**Which of the crystals that contain lead has the wanted band gap**

Question: which of the 15 crystals that contain lead reaches a band gap of 1.54 eV, within 0.10 eV? It is answered by calculating one candidate at a time with LDA in GPAW 26.7.0. For each candidate, earlier calculations provide the volume per atom:

| candidate | structure | volume per atom (Å³) |
|---|---|---|
| TiCrPb2O6 | P4/mmm | 11.3 |
| PbAs2O6 | P-31m | 12.4 |
| RhPb | P6/mmm | 20.1 |
| CaCdPb | P-62m | 25.6 |
| Mg2SiPbP4 | I-4 | 22.8 |
| Mg2PbSbBr3 | P4/mmm | 28.1 |
| HfTiPb2O6 | Fm-3m | 12.6 |
| Pb4Se3S | P4/mmm | 26.7 |
| Ba2PbO4 | I4/mmm | 17.0 |
| ZrSnPb2O6 | R3m | 13.6 |
| ZrTiPb2O6 | P4/mmm | 12.8 |
| Ge8Pb3C | Pm | 23.7 |
| PbClF | half-Heusler | 21.8 |
| ZrTiPb2O6 | Fm-3m | 12.7 |
| Si6SnPb | R3m | 23.1 |

Earlier results for crystals that contain lead show that those with a larger volume per atom mostly have a smaller band gap. This guides the choice of the next candidate.

The first candidate is Si6SnPb, with a band gap of 0.00 eV.

To bring the value up, Ba2PbO4 is taken next, since its volume per atom is smaller (17.0 Å³). The result is 1.55 eV.

That matches the target of 1.54 eV, and the search stops after two runs.